Among 11 sheets that contain hafnium, the crystal with an ionisation energy of 5.728 eV, within 0.040 eV, was searched for by calculating candidates individually with r2SCAN+D3(BJ) in GPAW.

Prior calculations have established the band gap of all the candidates, and we summarise them as follows.

| candidate | form | band gap (eV) |
|---|---|---|
| HfTeS | single layer | 0.232 |
| Hf4TiSe10 | 2 layers | 0.386 |
| Hf2TiS6 | 2 layers | 0.849 |
| ZrHf2Se5S | single layer | 0.985 |
| ZrHfS4 | single layer | 1.546 |
| HfSn2Se5S | 2 layers | 0.721 |
| ZrHfTiS6 | 2 layers | 1.001 |
| HfSn2S6 | 2 layers | 1.364 |
| HfPtS4 | single layer | 1.107 |
| Hf2TiSe6 | single layer | 0.360 |
| Hf2SeS3 | single layer | 1.285 |

For sheets that contain hafnium, previous calculations indicate that those with a larger band gap mostly also have a higher ionisation energy, and the next candidate was chosen on this basis.

Hf2TiS6 was calculated first, with an ionisation energy of 6.496 eV.

To lower the value, a candidate with a smaller band gap was selected. HfTeS, with 0.232 eV, gave 5.070 eV.

A straight line through the last two results places the target at a band gap of about 0.517 eV. Of the remaining candidates, Hf4TiSe10 (0.386 eV) comes closest, and it gave 5.749 eV.

This crystal thus satisfies the target of 5.728 eV and concludes the search.